The question considered is which share of Zn replaced by Hg brings the mean nearest-neighbour distance of ZnS (wurtzite) to 2.4361 Å, with a tolerance of 0.0060 Å. It is answered by MACE-MPA-0 calculations in MACE 0.3.16. Calculations are available only at the following settings: 0, 25, 50, 75 and 100 %.

At 25 %, the initial calculation yields 2.3925 Å. Being too low, the result calls for a second run. With no direction known from one run, 50 % is chosen, giving 2.4178 Å. A straight line through the last two runs reaches the target at about 68 %. The nearest available setting is 75 %, which gives 2.4466 Å. No setting meets the tolerance. The target of 2.4361 Å lies between the results for the neighbouring settings 50 % and 75 %, but neither is close enough. The closer of the two is 75 %, with 2.4466 Å. A straight line between the two results reaches the target at about 66 %.

The table below summarises the runs described above, listed in the sequence in which they were made.

```
share replaced (%)  mean nearest-neighbour distance (Å)
25                                               2.3925
50                                               2.4178
75                                               2.4466
```